Among 13 crystals of space group Pm-3m, a crystal is sought whose Debye temperature equals 363 K to within 20 K. Candidates are calculated one after the other with GFN1-xTB in tblite 0.8.0.

The table below gives, for each candidate, the volume per atom from earlier calculations.

```json
[
  {"candidate": "Ti4C3N", "volume per atom (Å³)": 9.7},
  {"candidate": "TiGa3N4", "volume per atom (Å³)": 10.0},
  {"candidate": "Cu4Br3Cl", "volume per atom (Å³)": 19.1},
  {"candidate": "Si4Ge3Sn", "volume per atom (Å³)": 18.8},
  {"candidate": "HfV3C4", "volume per atom (Å³)": 9.6},
  {"candidate": "ZrV3C4", "volume per atom (Å³)": 9.6},
  {"candidate": "Ag4Br3Cl", "volume per atom (Å³)": 24.4},
  {"candidate": "Al4AsP3", "volume per atom (Å³)": 17.0},
  {"candidate": "V4CN3", "volume per atom (Å³)": 8.4},
  {"candidate": "Ag4BrCl3", "volume per atom (Å³)": 22.6},
  {"candidate": "Ti4CN3", "volume per atom (Å³)": 9.4},
  {"candidate": "Ge", "volume per atom (Å³)": 19.8},
  {"candidate": "Cu3AgBr4", "volume per atom (Å³)": 21.4}
]
```

Within crystals of space group Pm-3m, earlier results show a lower Debye temperature mostly accompanying a larger volume per atom, which guides the selection. For V4CN3, the first candidate, the calculated Debye temperature is 605 K. As the value exceeds the target, the next candidate is chosen with a larger volume per atom. This is Al4AsP3 (17.0 Å³), which yields 454 K. A straight line through the last two results puts the target at a volume per atom of about 22.2 Å³. Of the remaining candidates, Ag4BrCl3 comes nearest (22.6 Å³), and it gives 147 K. A straight line through the last two results puts the target at a volume per atom of about 18.7 Å³. Si4Ge3Sn comes nearest among those left, at 18.8 Å³. It gives 365 K. This identifies the crystal sought, after four runs.